The aim here is to find at which biaxial strain in the (110) plane the maximum zone-centre phonon frequency without LO shift of ScTaSi2O8 (I-4m2) comes to 1011.1 cm⁻¹, within 2.0 cm⁻¹. I answer this with PBEsol calculations in VASP 6.6.1. Calculations can be carried out only at the following settings: -0.75, 0, +0.75 and +1.5 %.

My first run used 0 % and gave a value of 1030.7 cm⁻¹. The result is too high, but one point cannot show the direction of change, so I added a run at −0.75 %. This gave 1041.9 cm⁻¹. A straight line through the last two runs reaches the target at about +1.31 %. The nearest available setting is +1.5 %, which gave 1006.9 cm⁻¹. With the target enclosed by the runs at 0 % and +1.5 %, the next calculation used +0.75 % and yielded 1018.5 cm⁻¹. Neither +0.75 % nor +1.5 % brought the result within the tolerance, although these adjacent settings bracket the target of 1011.1 cm⁻¹. The best of the two is +1.5 %, at 1006.9 cm⁻¹. By linear interpolation, the target would be met at approximately +1.23 %.